Using PBEsol in Quantum ESPRESSO, we determine at which pressure the lattice parameter a of Co3RuSi8 (C2/m) comes to 12.6133 Å, within 0.0070 Å. Calculations are available only at the following settings: 0, 1.5, 3, 4.5 and 6 GPa.

The first run, at 3 GPa, gives 12.5417 Å. The value so far is too low. Since pressure usually shortens the lattice parameters, the next setting to try is 0 GPa, which gives 12.6087 Å. Since this lies within the tolerance, the search is finished.